Which of 11 crystals that contain silicon has an effective hole mass of 0.237 mₑ, within 0.020 mₑ? The effective hole mass is calculated with GLLB-SC in GPAW 26.7.0, one candidate at a time. Before these runs the structures were relaxed with a different method, PBEsol. Previously calculated minimum direct gap per candidate:

```
candidate   structure  minimum direct gap (eV)
HfSiO4       I4_1/amd                      9.0
SiGe5Sn3C9       P31m                      2.7
TiSi2C3          P3m1                      2.2
Si5SnC6          P3m1                      3.2
Si3GeSn2         Imm2                      0.5
ZnCdSi2S6          R3                      2.9
Si2SnC3        Cmc2_1                      4.1
ZrSi2C3        P6_3mc                      1.5
Si4PbC5           I-4                      3.7
Si3Ge            P3m1                      1.1
NaSi             C2/c                      2.6
```

Past results for crystals that contain silicon: where the minimum direct gap is larger, the effective hole mass is mostly larger too. Choosing candidates on that basis.

1. First candidate: TiSi2C3, effective hole mass 0.760 mₑ.
2. Too high, so next a crystal with a smaller minimum direct gap: Si3GeSn2 (minimum direct gap 0.5 eV), which gives 0.132 mₑ.
3. From a linear estimate the target should lie at a minimum direct gap of about 0.8 eV. The nearest candidate still untried is Si3Ge, at 1.1 eV, which gives 0.226 mₑ.

Match found: this is the crystal that was looked for. Search closed.